## Which biaxial strain in the (001) plane gives NbVSe4 (Cmmm) the wanted mean nearest-neighbour distance

The goal is the biaxial strain in the (001) plane that brings the mean nearest-neighbour distance of NbVSe4 (Cmmm) to 2.445 Å, with a tolerance of 0.002 Å. The runs use PBEsol in VASP. The search is limited to the settings -2, -1, 0, +1 and +2 %.

At 0 %, the first calculation yields 2.457 Å. The value so far is too high. Since stretching a crystal usually moves its atoms apart, the search moves to −2 %, which gives 2.435 Å. A straight line through the last two runs reaches the target at about −1.1 %. The nearest available setting is −1 %, which gives 2.445 Å. That is within the tolerance, which ends the search after three runs.